## Finding the pressure at which ReMoS6 (P4/m) reaches a target change in volume per atom

At which pressure does the change in volume per atom of ReMoS6 (P4/m) reach -1.68 %, within 0.20 %? This question is answered by calculations with PBE in CP2K 2026.2. Calculations can be carried out only at the following settings: 2, 4, 6 and 8 GPa.

At 6 GPa, the calculation yields -4.55 %. The result falls short of the target. With only one run, the direction is not yet known, so 2 GPa is tried next, giving -1.65 %. Since this is within the tolerance, the search is complete.